Target: an electron affinity of 3.763 eV, within 0.040 eV. Candidates: 11 films that contain gallium. Each is calculated in turn with PBE, using Quantum ESPRESSO. From earlier calculations, the candidates have the following band gaps:

| candidate | crystal structure | film | band gap (eV) |
|---|---|---|---|
| Ga3B2SbAs4(11-20) | R3m | 7.7 Å | 0.8 |
| Al3Ga3Sb3As2P(10-10) | P31m | 12.5 Å | 0.6 |
| GaInAsN(11-20) | R3m | 7.4 Å | 0.2 |
| GaIn2As2P(100) | Imm2 | 4.2 Å | 1.6 |
| Ga3Sb2As(11-20) | P3m1 | 6.4 Å | 0.2 |
| Ga2In3As4P(100) | Imm2 | 4.2 Å | 1.2 |
| Ga2AsP(100) | Pmn2_1 | 5.9 Å | 1.0 |
| Ga3SbAsP(11-20) | P3m1 | 6.2 Å | 0.4 |
| AlGa2In2As5(11-20) | R3m | 6.3 Å | 0.4 |
| Al4GaN5(10-10) | – | 14 Å, Ga at the surface | 2.5 |
| Ga3SbP2(110) | – | 12 Å, Sb at the surface | 0.3 |

Guide: among films that contain gallium, earlier results link a larger band gap with a smaller electron affinity in most cases.

Ga3B2SbAs4(11-20) is calculated first and gives 4.067 eV. The value exceeds the target, so the choice moves to a larger band gap. GaIn2As2P(100) (1.6 eV) gives 3.603 eV. The last two results give a linear estimate of about 1.3 eV for the band gap. Among the rest, Ga2In3As4P(100) (1.2 eV) is nearest. It gives 3.881 eV. After three runs, the search ends without a match. The results so far and the rule that guided the search put the wanted band gap between 1.2 eV and 1.6 eV, but no untried candidate falls in that range. The closest result was that of Ga2In3As4P(100), at 3.881 eV.